Here the biaxial strain in the (001) plane serves as the setting to be tuned. The goal is a volume per atom of 11.088 Å³ for MnCo2Si (Heusler), within 0.010 Å³, as calculated with PET-OMat-S in UPET 0.3.1. Runs could be carried out at -1.6, -0.8, 0, +0.8 and +1.6 % and at no other setting.

At 0 %, the result is 11.155 Å³.

It is known that stretching a crystal usually gives it more volume. With the current value too high, this fixes the side on which the next setting lies. The run at -0.8 % gave 11.088 Å³.

With 11.088 Å³ at -0.8 %, the target is reached. This took two runs.